# Finding the biaxial strain in the (001) plane that gives TaNbGa6 (P4/mmm) a target volume per atom

For TaNbGa6 (P4/mmm) we ask which biaxial strain in the (001) plane gives a volume per atom of 15.73 Å³ within 0.06 Å³. The answer comes from a series of PET-OMat-S calculations carried out in UPET 0.3.1. Our choice is restricted to -1.5, 0, +1.5 and +3 %, because these are the only settings at which a run can be done.

At 0 %, the starting point, the result is 16.06 Å³. So far the result is too high. We know that stretching a crystal usually gives it more volume, and this tells us which side to move to. The next setting is -1.5 %, and it gives 15.70 Å³. That is within the tolerance, and the search ends here.